Calculations with PBEsol in Quantum ESPRESSO are used, one candidate at a time, to find which of 9 crystals that contain tungsten has a c-axis thermal expansion coefficient at 300 K of 9.06 ×10⁻⁶/K to within 0.20 ×10⁻⁶/K. Earlier calculations give the shear modulus of each candidate, as listed below.

```
candidate	structure	shear modulus (GPa)
WC	WC type	297
Al5W	P6_322	104
WSiGe	I4mm	168
CuW	P4/nmm	73
TaW2Mo	P4/mmm	128
WP	WC type	151
WMoC2	P-3m1	244
NbW2	I4/mmm	123
WSi2	I4/mmm	201
```

As earlier results for crystals that contain tungsten show, those with a higher shear modulus tend to have a smaller c-axis thermal expansion coefficient at 300 K, which serves as a guide in choosing candidates. A first calculation for NbW2 yields 5.04 ×10⁻⁶/K. Since the value is too low, a crystal with a lower shear modulus is chosen next. This is CuW, with 73 GPa, and it gives 15.26 ×10⁻⁶/K. Drawing a straight line through the last two results places the target near a shear modulus of 103 GPa. The closest remaining candidate is Al5W, with 104 GPa, which yields 9.16 ×10⁻⁶/K. With this result inside the tolerance, the search among crystals ends after three runs.